Goal: find the biaxial strain in the (100) plane at which the mean nearest-neighbour distance of SiGe2Sn3N8 (Pm) reaches 1.856 Å, within 0.001 Å. Calculated with PET-MAD-S 1.6 in UPET. We can compute at -1.5, -0.75, 0, +0.75 and +1.5 % and at no other settings.

Started at 0 %. Result: 1.862 Å. The result is too high. From physics, stretching a crystal usually moves its atoms apart. So the search goes to -0.75 %. It gives 1.858 Å.

Good direction. Not enough. Tried -1.5 %: 1.856 Å. This is within the tolerance of the target. The search ends.